Among 10 crystals that contain hafnium, the aim is to find one with an elastic constant C11 of 483 GPa, within 20 GPa, calculating one candidate at a time with PET-OMat-S in UPET 0.3.1.

Listed in the following table is the formation energy of each candidate, as obtained in earlier calculations.

```
candidate          formation energy (eV/atom)
HfTi2C3 (P-3m1)                       -0.8767
HfFe4W (P6_3mc)                       -0.1183
Hf3Nb3CN5 (P3m1)                      -1.2981
Hf2GeSn (P3m1)                         0.3714
SrHfSb6 (P4/mmm)                      -0.1890
HfV2CN2 (I4/mmm)                      -0.9360
Hf2VC3 (I4/mmm)                       -0.7101
HfNbAl3C4 (P-6m2)                     -0.4122
KLiHfN2 (P-4m2)                       -0.9599
Hf5CN4 (I4/m)                         -1.6813
```

The choice of the next candidate draws on earlier results for crystals that contain hafnium: there, a higher formation energy mostly accompanies a lower elastic constant C11.

First, Hf3Nb3CN5 is calculated, giving an elastic constant C11 of 433 GPa. The result is too low, so the next candidate should have a lower formation energy: Hf5CN4, at -1.6813 eV/atom, which gives 484 GPa. The tolerance is satisfied, which identifies this crystal as the one the search was looking for.